Selecting from crystals of four elements by formation energy

Sought is the one among 11 crystals of four elements whose formation energy equals -1.114 eV/atom within 0.050 eV/atom. Each candidate is calculated in turn with LDA using SIESTA.

From earlier calculations, the mean nearest-neighbour distance of every candidate is already known, as listed below.

```
candidate          mean nearest-neighbour distance (Å)
Al3AsPN (P3m1)                                    2.15
Cr2SiGeTe6 (R3)                                   2.55
Al2Ga3InN6 (P3m1)                                 1.92
Zn5TeSe2S2 (R3m)                                  2.39
Al3CoNiCu (Amm2)                                  2.44
GaSbTe2Se (C2/m)                                  2.82
HfSi2GeO8 (P-1)                                   1.80
Zn5HgTe3S3 (P3m1)                                 2.44
NbWSeS3 (P3m1)                                    2.44
Si4GeSn2C3 (Cm)                                   2.04
NiAuPdSn (P3m1)                                   2.48
```

Among crystals of four elements, a larger mean nearest-neighbour distance has mostly gone with a higher formation energy in earlier results, and the search uses this as a guide.

A first calculation, for Al3AsPN, yields a formation energy of -0.639 eV/atom. Too high. Moving to a smaller mean nearest-neighbour distance, the next choice is Si4GeSn2C3 (2.04 Å), which yields 0.350 eV/atom. For Si4GeSn2C3, the value moved the wrong way despite the mean nearest-neighbour distance, which shows that the mean nearest-neighbour distance does not decide everything. The search continues from here. The next candidate, HfSi2GeO8, has a smaller mean nearest-neighbour distance (1.80 Å), as the last result was too high. It gives -2.963 eV/atom. Next is Al2Ga3InN6, with a mean nearest-neighbour distance of 1.92 Å, closest among the remaining candidates to the estimate of 1.93 Å from a straight line through the last two results. It gives -1.104 eV/atom. This is the crystal that was looked for, and the search ends here.